Target: volume per atom of Zn13Fe (C2/m) equal to 13.87 Å³ (tolerance 0.01 Å³). Varied: biaxial strain in the (001) plane. Method: PBEsol, GPAW 26.7.0. No runs are provided outside the set 0, +0.5, +1 and +1.5 %.

The first run, at +1.5 %, gives 13.94 Å³. Value so far: too high. Physically, stretching a crystal usually gives it more volume. The search therefore moves to +1 %, with the result 13.87 Å³. The result matches 13.87 Å³ within the tolerance. The search ends after two runs.